For V (bcc), the share of V replaced by Ta is sought that gives a heat capacity at 300 K of 25.06 J/(K·mol of atoms), with a tolerance of 0.04 J/(K·mol of atoms). All runs use PBEsol in VASP 6.6.1. The protocol allows calculations at 0, 25, 50, 75 and 100 % and at no intermediate or further settings.

An initial run at 0 % returns 24.59 J/(K·mol of atoms). Since the result at the extreme setting was already too low, the search continues on the one remaining side with 25 %, which gives 24.87 J/(K·mol of atoms). The last two runs, joined by a straight line, place the target at about 42 %. At 50 %, the nearest setting available, the result is 25.08 J/(K·mol of atoms). That lies within the tolerance, and no further runs are needed.